Calculations with MACE-MPA-0 in MACE, one candidate at a time, are used to find which of 9 crystals that contain hafnium has a transverse speed of sound of 4.3 km/s, allowing 0.1 km/s.

What earlier calculations tell us about the volume per atom of the candidates is summarised in this table.

| candidate | structure | volume per atom (Å³) |
|---|---|---|
| HfSn3Te8 | R-3m | 34.77 |
| HfTiNb2N4 | Pmm2 | 10.68 |
| Hf2ZnO5 | Cmcm | 13.76 |
| CaHf2PbO6 | P4/mmm | 14.09 |
| HfMnSi | Cmcm | 15.10 |
| ZrHfCo3NiSi4 | P2 | 13.57 |
| Ba3Zr2HfO9 | P4/mmm | 15.24 |
| ZrHf2NbO8 | R3m | 10.94 |
| HfTi5N6 | P-6m2 | 9.84 |

In earlier calculations on crystals that contain hafnium, a larger volume per atom has mostly been accompanied by a lower transverse speed of sound, which gives the search a sensible direction.

1. First in line is HfSn3Te8, with a calculated transverse speed of sound of 1.3 km/s.
2. The value lies below the target. A smaller volume per atom is needed, and Hf2ZnO5, with 13.76 Å³, gives 2.6 km/s.
3. Being too low, the result points towards a smaller volume per atom, so HfTiNb2N4 is tried next. Its volume per atom is 10.68 Å³, and it yields 4.3 km/s.

This is within the tolerance of the target value, so this crystal is the answer.